This entry tracks the search for the pressure that brings the volume per atom of ZrTi2VSi4 (Pmm2) to 14.779 Å³, within 0.080 Å³, using PBE calculations in the unnamed plane-wave code. Runs exist for 0, 4, 8 and 16 GPa and for no other settings.

At 0 GPa, the first result is 15.499 Å³.
So far the result is too high. We know that pressure lowers the volume per atom, so the search moves to 4 GPa. That run gives 15.026 Å³.
The last step went the right way but not far enough, so the next run goes further, to 16 GPa. It gives 13.666 Å³.
Drawing a straight line through the last two results puts the target near 6.2 GPa. The nearest setting we can use is 8 GPa, with a result of 14.617 Å³.
The results for 4 GPa and 8 GPa bracket the target of 14.779 Å³, and there is no setting between them. Neither is within the tolerance, so the search stops without a match. The nearest result is 14.617 Å³, from 8 GPa. Connecting the two results by a straight line, the target is met at about 6.4 GPa.